Picking a crystal by its effective electron mass from among crystals of three elements

The task: find among 10 crystals of three elements one whose effective electron mass is 0.275 mₑ, within 0.010 mₑ. I worked through the candidates one at a time with rSCAN in GPAW.

Here is the band gap of each candidate, as found in earlier calculations.

```
candidate,band gap (eV)
MgZn2O3 (P3m1),1.785
Na4BrCl3 (Pm-3m),5.618
GaAlN2 (P-6m2),2.339
TaIrGe (half-Heusler),1.156
Mg3AsP (Cmme),0.838
KLi7O4 (P-43m),4.547
MgZnO2 (P3m1),2.132
RbKF2 (P4/mmm),6.404
YGaN2 (P-4m2),0.793
KLuS2 (R-3m),2.697
```

Earlier results offer a useful hint for crystals of three elements. Those with a larger band gap mostly also have a larger effective electron mass, so I chose with that in mind.

First up is YGaN2, with an effective electron mass of 0.233 mₑ.

The result is below the target, so I picked TaIrGe, whose band gap is larger at 1.156 eV. It gives 0.281 mₑ.

This crystal fits the target of 0.275 mₑ, and I stopped there after two runs.